**Screening crystals that contain niobium for a desired mean nearest-neighbour distance**

This search covers 11 crystals that contain niobium. The target is a mean nearest-neighbour distance of 2.34 Å, within 0.03 Å, calculated with PBEsol in VASP for one candidate at a time. Each candidate's mean atomic mass is known beforehand and given in the table.

| candidate | structure | mean atomic mass (u) |
|---|---|---|
| TaNbSe5 | P2/m | 95.5 |
| NbSi4C5 | I-4m2 | 26.5 |
| HfNbRu2O8 | P2/m | 50.1 |
| Nb4BP2C | P-3m1 | 57.0 |
| LiNbO3 | P4/mbm | 29.6 |
| TaNb2CoRu8 | Cm | 102.9 |
| NbP | NiAs type | 61.9 |
| NbCoNiIr | Pmmm | 100.7 |
| NbCu3Se2S2 | Cmm2 | 63.2 |
| Nb2O5 | Cmcm | 38.0 |
| La2NbCrGe6 | P-3m1 | 85.9 |

The choice is guided by earlier results for crystals that contain niobium: in these, a higher mean atomic mass mostly accompanies a larger mean nearest-neighbour distance.

1. The search begins with LiNbO3. Its mean nearest-neighbour distance is calculated as 2.05 Å.
2. This is too low, so a crystal with a higher mean atomic mass is taken next: Nb4BP2C, whose mean atomic mass is 57.0 u. It gives 2.31 Å.

With the target at 2.34 Å, this result is close enough, and the search concludes with this crystal.